The pressure required for the lattice parameter a of Nb2SiC (Pmmn) to reach 3.0430 Å, within a tolerance of 0.0040 Å, is located by a series of PBE runs in VASP. The accessible settings were limited to 0, 4, 8, 12 and 16 GPa, and no intermediate values were considered.

An initial run at 0 GPa yields 3.1237 Å. Because pressure usually shortens the lattice parameters and the current value was too high, 4 GPa was chosen for the next run, giving 3.1012 Å. A straight line through the last two runs reaches the target at about 14.3 GPa. The nearest available setting, 16 GPa, gives 3.0430 Å. This result is within the tolerance, so the search was concluded.